Which biaxial strain in the (001) plane gives Nb3CN2 (C2/m) a mean nearest-neighbour distance of 2.202 Å, to within 0.001 Å? This is determined by calculations with PBE in CP2K 2026.2. Only the settings -2.25, -1.5, -0.75 and 0 % are available for runs.

Starting at 0 % gives 2.208 Å. The current value is too high. Since stretching a crystal usually moves its atoms apart, the next run uses -0.75 %, which gives 2.202 Å. This is within the tolerance, and the search ends after two runs.